SiC (zinc blende): solving for the thickness of a hydrogen-capped film with (110) faces that yields a given ionisation energy

This search looks for the thickness of a hydrogen-capped film with (110) faces that brings the ionisation energy of SiC (zinc blende) to 5.02 eV within 0.01 eV, using GPAW 26.7.0 with PBE. The settings available for a run are 6.2, 9.2, 12.3 and 15.4 Å, and nothing in between.

Our first setting is 6.2 Å, which gives 5.09 eV. With the first run at the end of the range already too high, every remaining candidate lies on one side. The workflow picks 12.3 Å and obtains 4.99 eV. The results at 6.2 Å and 12.3 Å lie on either side of the target. A run at 9.2 Å, between them, gives 5.02 eV. That is close enough to 5.02 eV, and the search ends after three runs.

Here is the full list of runs described above, from first to last.

| thickness (Å) | ionisation energy (eV) |
|---|---|
| 6.2 | 5.09 |
| 12.3 | 4.99 |
| 9.2 | 5.02 |